Strain along [100] under uniaxial stress as a control on the mean nearest-neighbour distance of SiGe2Sn (Pmm2)

The task is to find the strain along [100] under uniaxial stress at which SiGe2Sn (Pmm2) has a mean nearest-neighbour distance of 2.488 Å, to within 0.001 Å. The calculations use HSE06 in VASP 6.6.1. The choice of settings is limited to -2.4, -1.6, -0.8 and 0 %.

We start at 0 % and obtain 2.492 Å.

The value so far is too high. Since stretching a crystal usually moves its atoms apart, the next run uses −0.8 %. It gives 2.487 Å.

The result lies within the tolerance, and the target of 2.488 Å is met after two runs.